## Search of crystals that contain calcium for a crystal of given minimum direct gap

This brief looks among 10 crystals that contain calcium for one with a minimum direct gap of 4.443 eV, with a tolerance of 0.200 eV. Runs use PBE in Quantum ESPRESSO, one candidate at a time. Earlier calculations give the formation energy of each candidate:

| candidate | structure | formation energy (eV/atom) |
|---|---|---|
| Ca2Hf3PbO9 | P4/mmm | −3.00 |
| CaSc2ZrO6 | R3 | −3.40 |
| CaZnCd2O4 | P3m1 | −1.51 |
| Ba2CaTi3O9 | Amm2 | −3.09 |
| Ca2PbCl6 | P-3m1 | −1.99 |
| CaMgF4 | Cmc2_1 | −3.71 |
| Ba3CaF8 | Pm-3m | −3.85 |
| Ca2ScTaO6 | Pmm2 | −3.08 |
| Ca2NF | P-3m1 | −1.95 |
| Ba3CaBr8 | Pm-3m | −2.27 |

Earlier results for crystals that contain calcium show that those with a higher formation energy mostly have a smaller minimum direct gap. I use this to guide the choice.

First, Ca2PbCl6: 4.165 eV. Too low. I pick Ca2Hf3PbO9, with a lower formation energy of −3.00 eV/atom, and get 2.973 eV. Against the rule of thumb, Ca2Hf3PbO9 moved the value away from the target. The formation energy does not decide everything. Since the value falls short, I move to a lower formation energy and choose CaMgF4 (−3.71 eV/atom). The result is 6.757 eV. The linear estimate from the last two runs is a formation energy near −3.28 eV/atom. The closest remaining candidate is CaSc2ZrO6, at −3.40 eV/atom. It gives 4.385 eV. The result is close enough to 4.443 eV. I take this crystal as the answer.